### Search over biaxial strain in the (10-10) plane for a target density in Se (P3_221)

The target is a density of 5.38 g/cm³ for Se (P3_221), with a tolerance of 0.01 g/cm³. We vary the biaxial strain in the (10-10) plane and compute each setting with vdW-DF-cx in VASP 6.6.1. We restrict the calculations to the settings -1.6, -0.8, 0, +0.8 and +1.6 %, since the setup admits no others.

At −0.8 %, the first calculation yields 5.44 g/cm³. So far the value is too high. We know that stretching a crystal usually lowers its density. The next run therefore uses 0 % and returns 5.41 g/cm³. A straight line through the two latest runs points to about +0.80 %. The closest available setting, +0.8 %, returns 5.38 g/cm³. This is close enough to the target of 5.38 g/cm³, and the protocol ends after three runs.